Matching a target minimum direct gap within crystals that contain arsenic

This search covered 8 crystals that contain arsenic and sought a minimum direct gap of 0.248 eV, within 0.050 eV. Each candidate was calculated individually with PBEsol+D3(BJ)-ATM using the unnamed code. The table below gives the known mean atomic mass of each candidate.

```
candidate    structure  mean atomic mass (u)
Al4GaAs4P          R3m                  50.8
In3AsP2           P3m1                  80.2
AlAs       zinc blende                  51.0
NaMgAs          P4/nmm                  40.7
Al2AsP            P3m1                  40.0
Ga3AsP2           P3m1                  57.7
MgSiAs2          I-42d                  50.6
Al3AsP2           P3m1                  36.3
```

For crystals that contain arsenic, earlier results indicated that the minimum direct gap was mostly smaller when the mean atomic mass was higher. The choice of candidates followed this trend.

1. First, 1.349 eV was obtained for Ga3AsP2.
2. The value lay above the target, and the search moved to a higher mean atomic mass. The candidate In3AsP2, with a mean atomic mass of 80.2 u, gave 0.280 eV.

This value fell within the tolerance, so the crystal was accepted and the search was concluded.